For WSeS (P-3m1), the number of layers is varied until the calculated minimum direct gap equals 1.922 eV within 0.030 eV. All runs use r2SCAN+rVV10 in VASP. Structural relaxation was done separately, with PBE+D3(BJ), before the properties were calculated. Calculations are available only at the settings 1, 2, 3 and 5 layers.

A first calculation at 5 layers gives a value of 1.287 eV. The result of the first run, made at an end of the range, is too low. Only settings on one side are left, and 2 layers comes next, giving 1.325 eV. The last step went in the right direction but not far enough, so the next run is made further on, at 1 layer. It gives 1.939 eV. That result is within the tolerance, and the search is complete after three runs.

For reference, the runs described above are given below in the order in which they were made.

| layers | minimum direct gap (eV) |
|---|---|
| 5 | 1.287 |
| 2 | 1.325 |
| 1 | 1.939 |